The aim is to find the biaxial strain in the (001) plane for which Si2N2O (Cmc2_1) has a band gap of 5.395 eV, with a tolerance of 0.010 eV. Each run is a calculation with PBEsol in VASP. Results can be looked up for the settings -4.5, -3, -1.5 and 0 %, but not for any intermediate setting.

A first calculation at 0 % yields 4.936 eV. With the first run at the edge of the range and its value too low, there is just one direction left. We continue with -3 % and obtain 5.361 eV. The value moved toward the target, though not far enough. A run further on, at -4.5 %, gives 5.397 eV. With this result the target of 5.395 eV is met, and the search ends.